**Biaxial strain in the (0001) plane as a means of setting the band gap of SnS2 (P6_3mc)**

The question addressed here is what biaxial strain in the (0001) plane gives SnS2 (P6_3mc) a band gap of 0.948 eV, within 0.010 eV. It is answered by a sequence of LDA calculations in ABINIT. Relaxation of the crystal structures had been carried out beforehand with r2SCAN+D3(BJ). Calculations are available only at the following settings: -1, 0, +1 and +2 %.

A first calculation at 0 % returns 1.061 eV.
The value is too high, and one run alone does not indicate how the setting should change. A second calculation at -1 % yields 1.131 eV.
Linear estimation from the two latest results suggests a setting of about +1.6 %. The nearest one available, +2 %, returns 0.849 eV.
A linear estimate based on the last two results places the target near +0.9 %. The closest setting that can be used is +1 %, and it yields 0.951 eV.
This lies within the tolerance around the target of 0.948 eV, and the search ends after four runs.